## Crystals that contain chlorine: looking for a given band gap

Using LDA in CP2K, we calculate the band gap of candidates from a set of 12 crystals that contain chlorine, one at a time, until one lies within 0.100 eV of 1.931 eV. Here are the formation energies of the candidates, all from earlier calculations.

```
candidate              formation energy (eV/atom)
CuBiSbCl (P3m1)                            -0.201
TiAsCl (P3m1)                              -1.062
K2SnCl6 (Fm-3m)                            -1.676
La2SeCl2F2 (R-3m)                          -3.189
Ga2NCl (Pmn2_1)                            -0.565
ZnSCl (P2_1/m)                             -0.863
Mg2AsCl (R3m)                              -0.858
InCuAsCl (I2_12_12_1)                      -0.291
K2CdCl2F2 (P4/mmm)                         -2.207
Cs2CdCl2F2 (P4/mmm)                        -2.243
ZrNCl (R-3m)                               -2.247
RbKAl2Cl8 (Cmmm)                           -1.866
```

For crystals that contain chlorine, earlier results suggest that the formation energy and the band gap move in opposite directions: a higher formation energy mostly means a smaller band gap. The choice of candidate follows this rule.

1. For ZnSCl, the first crystal we try, the result is 0.000 eV.
2. That is too low, so we move to a crystal with a lower formation energy: K2CdCl2F2, at -2.207 eV/atom. It gives 3.166 eV.
3. A linear estimate from the last two results points to a formation energy of roughly -1.683 eV/atom. The closest candidate left is K2SnCl6, at -1.676 eV/atom, which gives 1.921 eV.

This is the crystal we were looking for, so the search stops here.